I look among 13 films that contain zinc for one with an ionisation energy of 5.46 eV within 0.08 eV, calculating each candidate in turn with HSE06@PBE in GPAW. The crystal structures had been relaxed with PBEsol before these calculations. For each candidate, the band gap is available from earlier calculations:

| candidate | crystal structure | film | band gap (eV) |
|---|---|---|---|
| MgZn3S4(11-20) | P3m1 | 9.6 Å | 3.93 |
| MgZn2Te3(11-20) | P3m1 | 8.7 Å | 2.84 |
| ZnP2(001) | P4_12_12 | 9.2 Å | 2.13 |
| Zn2CdHgS4(11-20) | P3m1 | 7.9 Å | 2.78 |
| MgZnSe2(11-20) | P3m1 | 4.1 Å | 3.87 |
| Zn2CdTe3(100) | I-4m2 | 11.0 Å | 2.30 |
| ZnCd3Se4(010) | Cm | 6.3 Å | 2.69 |
| Li2ZnGeO4(010) | C2/m | 7.3 Å | 4.03 |
| ZnSiCS(11-20) | – | 8 Å, S at the surface | 1.63 |
| BaZnAsF(100) | P4/nmm | 6.3 Å | 1.26 |
| ZnGaPS(11-20) | R3m | 7.6 Å | 2.85 |
| ZnBeTeS(010) | Cm | 5.8 Å | 2.46 |
| Zn5Si5C5S3O2(11-20) | – | 8 Å, O at the surface | 1.40 |

For films that contain zinc, a larger band gap has mostly gone with a higher ionisation energy in earlier results, and this guided my choice.

For Zn2CdHgS4(11-20), the first candidate, I get 6.64 eV. Too high, so next comes ZnSiCS(11-20) with a smaller band gap of 1.63 eV, giving 5.37 eV. The result is too low. I move to a larger band gap and try ZnP2(001) (2.13 eV), which gives 5.51 eV. With this result, the search is complete. This is the crystal I was after.